# Which pressure brings the maximum atomic spin moment of Li2Fe3TeO8 (P6_3mc) to a set value

For Li2Fe3TeO8 (P6_3mc), the maximum atomic spin moment is to be brought to 3.27 μB, within 0.02 μB, by choosing the pressure. Calculations with PBEsol in GPAW 26.7.0 at different settings settle the question. All structures had been relaxed with PBE before the properties were calculated with a different method. Calculations are available only at 0, 1.5, 3 and 4.5 GPa, so the answer has to be chosen from among these settings.

A first calculation at 0 GPa yields 3.52 μB.

We started at one end of the available settings, and the value there is too high. Only the settings on the opposite side can help, so the next run uses 1.5 GPa and yields 3.45 μB.

Taking the last two runs as points on a straight line puts the target at roughly 5.4 GPa. Running at 4.5 GPa, as near to that as the settings allow, gives 3.19 μB.

The linear estimate from the last two runs is about 3.6 GPa, so the next run is at the nearest available setting, 3 GPa. It gives 3.28 μB.

With this result inside the tolerance, the search is finished.